The question addressed by these revPBE calculations in VASP 6.6.1 is at which strain along [001] under uniaxial stress the mean nearest-neighbour distance of Si3SnC4 (Amm2) equals 1.9420 Å, within a tolerance of 0.0007 Å. Only the settings 0, +1.5, +3 and +4.5 % were available for the runs.

At +1.5 %, the first calculation gives a value of 1.9368 Å. At this point the result is too low. It is known that stretching a crystal usually moves its atoms apart. This points the search toward +4.5 %, where the value is 1.9469 Å.

A straight line through the last two runs reaches the target at about +3.0 %. The nearest available setting is +3 %, which gives 1.9419 Å. This is within the tolerance of the target, so the search ends here.